This section finds the biaxial strain in the (001) plane that gives BaSn2PbO6 (I-42m) a strain normal to the plane of −2.02 %. The tolerance is 0.20 %. PBE calculations in VASP are used. Only the settings -3, -1.5, +1.5 and +3 % can be used.

A first calculation at −1.5 % yields 1.29 %. So far the value is too high. We know that a crystal that is stretched in a plane usually gets thinner across it. The search therefore moves to +3 % and obtains −2.08 %. That is close enough to −2.02 %. No further runs are needed.